The aim here is a density of 8.67 g/cm³ for Al3Pd5 (Pbam), accurate to 0.03 g/cm³, and the setting to vary is the biaxial strain in the (010) plane. All runs use PET-OMat-S in UPET. The calculations are limited to a fixed set of settings, namely -3, -1.5, 0, +1.5 and +3 %, and no values in between are available.

At -1.5 %, the starting point, the result is 8.82 g/cm³. The value so far is too high. Since stretching a crystal usually lowers its density, the next setting should lie on the side this indicates, and so we take 0 %, which gives 8.69 g/cm³. The result is close enough to the target of 8.67 g/cm³, and no further runs are needed.